The task is to determine the pressure that brings the lattice parameter a of NaInB2C2 (P-3m1) to 2.827 Å within 0.001 Å. All runs use PET-OMat-S in UPET 0.3.1. Calculations can be carried out for 0, 1.5, 3 and 6 GPa only, and at no other setting.

A first calculation at 0 GPa returns 2.833 Å.

Status: too high. Because pressure usually shortens the lattice parameters, the search moves to 3 GPa, which yields 2.822 Å.

By a linear estimate, the target lies at about 1.6 GPa. Running at the nearest available setting, 1.5 GPa, gives 2.827 Å.

The result meets the target of 2.827 Å within tolerance. The search ends after three runs.